Using PBEsol in Quantum ESPRESSO, I compute the bulk modulus of one candidate after another among 9 crystals of space group P-3m1 that contain ruthenium until one is at 320.30 GPa to within 6.00 GPa.

The formation energy for every candidate is known from previous runs. Here they are:

| candidate | formation energy (eV/atom) |
|---|---|
| Al3Rh2Ru | −0.9870 |
| Sc3Rh2Ru | −0.8708 |
| RhRu | −0.0138 |
| Al3RhRu2 | −0.8063 |
| IrRu | −0.0225 |
| Al3NiRu2 | −0.6940 |
| Ti3RuOs2 | −0.7245 |
| RuMoN2 | −0.0715 |
| Ga3NiRu2 | −0.3757 |

I go by a trend among crystals of space group P-3m1 that contain ruthenium: a higher formation energy usually comes with a higher bulk modulus.

Starting with Ti3RuOs2, I get a bulk modulus of 256.62 GPa.

Too low. I moved to Ga3NiRu2, whose formation energy is higher (−0.3757 eV/atom), and got 211.75 GPa.

The rule of thumb fails for Ga3NiRu2: the result moved away from the target. There is more to it than the formation energy. To bring the value up I chose RhRu, whose formation energy of −0.0138 eV/atom is higher. Its result is 318.58 GPa.

Close enough to 320.30 GPa. This is the one.